Among 12 crystals of space group P6_3mc, we looked for a crystal whose minimum optical phonon frequency came to 57 cm⁻¹, to within 4 cm⁻¹, running PET-OMat-S in UPET 0.3.1 for one candidate at a time. From earlier calculations we already had the bulk modulus of each candidate, listed below.

\begin{tabular}{lr}
\hline
candidate & bulk modulus (GPa) \\
\hline
TaNiGe & 177 \\
ZnHgSe2 & 47 \\
La4CdS6O & 67 \\
ScAlAu & 92 \\
AlGaInP3 & 70 \\
HfCrAlC & 142 \\
VAlC2 & 157 \\
VInC2 & 132 \\
NbCrAlC & 155 \\
ZrTiC2 & 149 \\
Ga5C3N & 128 \\
HgS & 48 \\
\hline
\end{tabular}

For crystals of space group P6_3mc, earlier results suggested that when the bulk modulus was higher, the minimum optical phonon frequency was mostly higher too. That steered the choice.

Our first calculation was for Ga5C3N and gave a minimum optical phonon frequency of 48 cm⁻¹.

It was too low, so we went for a crystal with a higher bulk modulus. That was HfCrAlC, at 142 GPa, and it came out at 67 cm⁻¹.

Joining the last two results with a straight line, we put the target at a bulk modulus of roughly 135 GPa. We took VInC2, the closest one left at 132 GPa, and got 52 cm⁻¹.

The search came up empty. What we had computed, together with the rule behind the search, put the wanted bulk modulus between 132 GPa and 142 GPa. When we went through the candidates not yet tried, none of them had a bulk modulus in that interval. Our closest result was 52 cm⁻¹, for VInC2.